### Tuning the density of Ta2O5 (Cmmm) by biaxial strain in the (100) plane

For Ta2O5 (Cmmm), the biaxial strain in the (100) plane that gives a density of 7.50 g/cm³, within 0.02 g/cm³, is sought with r2SCAN calculations in the unnamed code. The search is limited to runs at 0, +1.2, +2.4 and +3.6 %.

Starting at 0 % gives 7.60 g/cm³. So far the result is too high, and stretching a crystal usually lowers its density. The search therefore moves to +2.4 %: 7.37 g/cm³. On a straight line through the last two points, the target lies at about +1.0 %. A run at the nearest setting, +1.2 %, gives 7.49 g/cm³. That is close enough to 7.50 g/cm³, within tolerance, so no further run is made.